To find which of 11 crystals of space group P4mm reaches an effective hole mass of 1.18 mₑ, to within 0.03 mₑ, the candidates go through r2SCAN calculations in GPAW one at a time. Earlier calculations give the band gap of each candidate, as listed below.

| candidate | band gap (eV) |
|---|---|
| YScAl2N4 | 0.6 |
| SnPbI2F2 | 2.1 |
| YSc2InN4 | 0.8 |
| Rb2Cu2TeSe | 0.8 |
| ScAl2InN4 | 1.0 |
| Y2ScInN4 | 0.8 |
| Rb2Li2SeS | 3.2 |
| ZrSnO3 | 1.6 |
| Sc2AlInN4 | 0.6 |
| ZrSnPb2O6 | 2.8 |
| CaZrO3 | 4.1 |

Within crystals of space group P4mm, earlier results link a larger band gap to a larger effective hole mass in most cases. That link steers the choice. We begin with Sc2AlInN4. Its effective hole mass comes out as 0.60 mₑ. The result is too low. Aiming higher, we pick a candidate with a larger band gap, namely SnPbI2F2 with 2.1 eV, and obtain 1.20 mₑ. That matches the target of 1.18 mₑ within the tolerance, so the search ends with this crystal.